This section determines the pressure that brings the volume per atom of BN (R3m) to 8.244 Å³, to within 0.040 Å³, using rev-vdW-DF2 as implemented in Quantum ESPRESSO 7.5. Calculations are available only at the settings 0, 1.5, 3 and 4.5 GPa.

The initial run is made at 0 GPa and gives 8.880 Å³. It is established that pressure lowers the volume per atom. Since the value so far is too high, the search moved to 1.5 GPa, where the calculation gave 8.554 Å³. The last two results, joined by a straight line, point to about 2.9 GPa. Since the nearest available setting is 3 GPa, the next run is made there. It gives 8.316 Å³. The value moved toward the target without reaching it. Continuing in the same direction, a run at 4.5 GPa gives 8.127 Å³. Between the neighbouring settings 3 GPa and 4.5 GPa, the result passes the target of 8.244 Å³, but neither setting gives a value within the tolerance. The closest result, 8.316 Å³, belongs to 3 GPa. A linear estimate between the two puts the target at about 3.6 GPa.

Each run mentioned above appears in the table below, listed in the order of its calculation.

```
pressure (GPa)  volume per atom (Å³)
0                              8.880
1.5                            8.554
3                              8.316
4.5                            8.127
```